Problem: from 11 point defects in crystals that contain nitrogen, find a crystal with a defect formation energy of 4.588 eV (tolerance 0.200 eV). The defect formation energy is computed with PBEsol in VASP 6.6.1 for one candidate at a time. Earlier calculations have already determined the outward shift of the neighbours of each candidate. These values are listed here.

\begin{tabular}{lrrr}
\hline
candidate & crystal structure & defect & mean outward shift of neighbours (Å) \\
\hline
Al2Ga4P3N3 & P3m1 & N vacancy (site 1 of 3), cell of 35 atoms & -0.098 \\
InAlN2 & I-42d & In vacancy, cell of 31 atoms & 0.343 \\
ScAlIn2N4 & C2/m & Sc vacancy, cell of 31 atoms & 0.145 \\
Ta2W2CN & P2/m & W vacancy, cell of 23 atoms & 0.014 \\
Al2GaB3N6 & Cm & B vacancy (site 2 of 3), cell of 35 atoms & 0.328 \\
AlGa3In4N8 & P-4 & Ga vacancy (site 2 of 2), cell of 31 atoms & 0.358 \\
TiMo3N4 & P6\_3/mmc & Ti vacancy, cell of 31 atoms & 0.037 \\
Ga6AsP2N3 & Cm & Ga vacancy (site 5 of 6), cell of 23 atoms & -0.083 \\
ScAlInN3 & P3m1 & In-on-Al antisite, cell of 24 atoms & 0.105 \\
Al6GaInN8 & Pm & N vacancy (site 1 of 8), cell of 31 atoms & -0.063 \\
TaWMoN3 & Pmn2\_1 & N vacancy (next to 2 Mo, 3 Ta and 1 W), cell of 23 atoms & -0.011 \\
\hline
\end{tabular}

Among point defects in crystals that contain nitrogen, earlier results show a common trend: the larger the outward shift of the neighbours, the higher the defect formation energy, in most cases. This trend directs the search.

The search begins with the Ga vacancy in Ga6AsP2N3, and the result is 2.661 eV.

The last value is too low. Choosing a larger outward shift of the neighbours leads to the Ti vacancy in TiMo3N4, with an outward shift of the neighbours of 0.037 Å, which gives 4.426 eV.

This crystal is the one sought, and the search ends.